# Search over biaxial strain in the (001) plane for a chosen in-plane stress of MgZn2CdTe4 (Cm)

For MgZn2CdTe4 (Cm), the biaxial strain in the (001) plane is sought at which the in-plane stress comes to 0.943 GPa (within 0.090 GPa). Calculations with r2SCAN in VASP 6.6.1 were used for this. The available settings are limited to -1.5, -0.75, +0.75 and +1.5 %.

A first calculation was made at +0.75 %, giving 0.463 GPa. The value so far is too low. Since more stretching needs more tensile stress, the next run uses +1.5 %, which gives 0.917 GPa. With this, the tolerance is satisfied and the search was stopped.